Finding the pressure that gives Zn2CdHgS4 (Cm) the right minimum direct gap

At what pressure does Zn2CdHgS4 (Cm) arrive at a minimum direct gap of 0.901 eV, give or take 0.009 eV? The search below answers this with PBE calculations in VASP. Runs are available at 0, 1.5, 3 and 6 GPa and at no other settings.

A first calculation at 0 GPa yields 0.809 eV. The search began at the edge of the range, where the result turned out too low. That narrowed the options to settings on one side only, and the following run, with 3 GPa, gives 0.905 eV. With that, the target of 0.901 eV is met within the tolerance, and two runs turned out to be enough. Interpolation suggests that precisely 0.901 eV corresponds to a setting of about 2.88 GPa.